Selection from crystals of four elements for a given effective electron mass

Which of 14 crystals of four elements has an effective electron mass of 2.23 mₑ, within 0.08 mₑ? Effective electron mass is calculated one candidate at a time with WC in SIESTA 5.4.2. Geometries come from an earlier relaxation with PBEsol. Minimum direct gap for each candidate, from earlier calculations:

```
candidate	structure	minimum direct gap (eV)
SrCaHf2O6	Pmm2	3.831
Ga2SiGeO7	Cm	3.009
Cs2CdPbCl6	P4/mmm	2.340
Sc2SiGeO7	Cm	4.555
NbVIn2O8	P2	2.213
Al2Ga2GeO8	C2/m	2.952
Sr2ZrHfO6	Pmm2	3.742
Ba2SrTi3O9	Amm2	2.327
Na4PdPtC4	P-3m1	0.615
SrSn2PbO6	I-42m	1.831
ZrSnPb2O6	P4/mmm	2.315
Ba3ZrSn2O9	P4/mmm	1.664
Si2GeSn3N8	Imm2	0.851
Ga2CdGeN4	I-4	0.951
```

Among crystals of four elements, a larger minimum direct gap has mostly gone with a larger effective electron mass in earlier results. The choice follows this. Start with Ga2CdGeN4. Its effective electron mass is 0.13 mₑ. That is too low, so the next candidate has a larger minimum direct gap: Sc2SiGeO7, with 4.555 eV. It gives 2.25 mₑ. This is the crystal sought, found after two runs.